r2SCAN+D3(BJ) calculations in VASP are used to find the biaxial strain in the (0001) plane at which Mo2Se3S (P3m1) has a volume per atom of 19.477 Å³, to within 0.050 Å³. Only the settings -1, 0, +1 and +2 % are open for runs.

The first run, at +2 %, gives 20.395 Å³.
The last result is too high, and stretching a crystal usually gives it more volume. The next run therefore uses +1 % and gives 20.079 Å³.
A straight line through the last two runs reaches the target at about -0.9 %. Nearest available setting: -1 %, giving 19.458 Å³.
This is within the tolerance, so the search ends.